There are 9 candidates, all of them cadmium-doped crystals. We want one with a substitution energy of 1.59 eV, accurate to 0.20 eV. The calculations use PBEsol, run in the unnamed plane-wave code. Earlier calculations give the change in volume per atom of each candidate. The table below lists these values.

| candidate | crystal structure | defect | change in volume (%) |
|---|---|---|---|
| YCuO2 | R-3m | Cd-doped, cell of 28 atoms | 0.90 |
| GaP | wurtzite | Cd-doped, −0.75% biaxial strain in the (0001) plane, cell of 36 atoms | 0.83 |
| ZrZn2 | cubic Laves | Cd-doped, cell of 24 atoms | 1.79 |
| GaAl3N4 | Pm | Cd-doped, cell of 32 atoms | 2.71 |
| Al4Ga4As5P3 | Pm | Cd-doped, cell of 32 atoms | 1.11 |
| MnB2 | P6/mmm | Cd-doped, cell of 24 atoms | 6.47 |
| Li2FeCoO4 | R-3m | Cd-doped, cell of 32 atoms | 4.98 |
| GaN | zinc blende | Cd-doped, cell of 32 atoms | 2.07 |
| Cu2ZnSnS4 | I-4 | Cd-doped, cell of 32 atoms | −0.23 |

Earlier results for cadmium-doped crystals show a trend. Those with a larger change in volume per atom mostly have a higher substitution energy. We use this to guide the choice.

A first calculation for Cd-doped Li2FeCoO4 yields a substitution energy of 4.27 eV. The last result lies above the target. We pick Cd-doped GaN, since its change in volume per atom of 2.07 % is smaller. Its result is 3.70 eV. This is too high. So we choose a crystal with a smaller change in volume per atom: Cd-doped Cu2ZnSnS4, with −0.23 %. It gives 0.45 eV. A straight line through the last two results puts the target at a change in volume per atom of about 0.58 %. Of the remaining crystals, Cd-doped GaP comes nearest, with 0.83 %. It gives 1.51 eV. The tolerance is met. We have found the crystal after four runs.